Among 15 crystals of four elements, a crystal with a maximum zone-centre phonon frequency without LO shift of 670.87 cm⁻¹, to within 20.00 cm⁻¹, was sought. Candidates were calculated one after another with PET-MAD-S 1.6, using UPET 0.3.1. The following table records the bulk modulus of the candidates, taken from calculations made earlier.

| candidate | bulk modulus (GPa) |
|---|---|
| Zn3TeSeS (P3m1) | 59 |
| Ta2NbV2C5 (Cm) | 218 |
| AlGaWO6 (P-42_1m) | 222 |
| ZnPb2TeSe2 (I4/mmm) | 45 |
| TiW2Si5Ge (I4mm) | 169 |
| ScHfW2Mo2 (Imm2) | 165 |
| TaWMo2As4 (Pmm2) | 179 |
| ZrNbRuC (P-6m2) | 210 |
| ScGaIn4N6 (Cm) | 143 |
| YZnAgP2 (P3m1) | 85 |
| InCuAgSn (Pm) | 65 |
| Ta2Nb3CN4 (Cm) | 263 |
| WMoSiB (P3m1) | 236 |
| TaNbSiGe (Pmmm) | 159 |
| NbCuPtRu (P4mm) | 209 |

The choice of candidates was guided by earlier results for crystals of four elements, in which the maximum zone-centre phonon frequency without LO shift was mostly higher where the bulk modulus was higher.

For TiW2Si5Ge, the first candidate, the calculated maximum zone-centre phonon frequency without LO shift was 423.31 cm⁻¹. To raise the result, a candidate with a higher bulk modulus was selected, namely WMoSiB (236 GPa). It gave 683.64 cm⁻¹. This crystal satisfied the requirement of 670.87 cm⁻¹, and the search closed after two runs.